Finding the pressure that gives Cu2O (Pn-3m) a chosen maximum zone-centre phonon frequency without LO shift

The question is which pressure gives Cu2O (Pn-3m) a maximum zone-centre phonon frequency without LO shift of 719 cm⁻¹, with a tolerance of 3 cm⁻¹. Runs with PET-OMat-S+D3(BJ) in UPET settle it. The setting must come from the list 0, 2.5, 5 and 7.5 GPa, as these are the only values at which a run is possible.

A first calculation at 0 GPa returns 659 cm⁻¹.

With the first run at the outermost setting and its value too low, all remaining settings lie on a single side. The calculation therefore continues with 2.5 GPa, which yields 682 cm⁻¹.

A straight line through the last two runs reaches the target at about 6.5 GPa. The nearest available setting is 7.5 GPa, and it gives 717 cm⁻¹.

With this value inside the tolerance, the search stops. It takes three runs in all.